This search looks for the strain along [0001] under uniaxial stress that gives Li2V3MnO8 (R3m) a volume per atom of 10.169 Å³, within 0.004 Å³. Each run is a calculation with PBE in VASP 6.6.1. The calculations could be run only at -1.5, -1, -0.5 and 0 %.

We start at 0 %. The result is 10.255 Å³. The value stands too high at this point. Because stretching a crystal usually gives it more volume, the right move is clear. The search goes to −1 %. There it finds 10.198 Å³.

Drawing a straight line through the last two results points to about −1.51 %. The closest setting we can use is −1.5 %. It gives 10.171 Å³. This result is close enough to the target of 10.169 Å³. The search is over after three runs.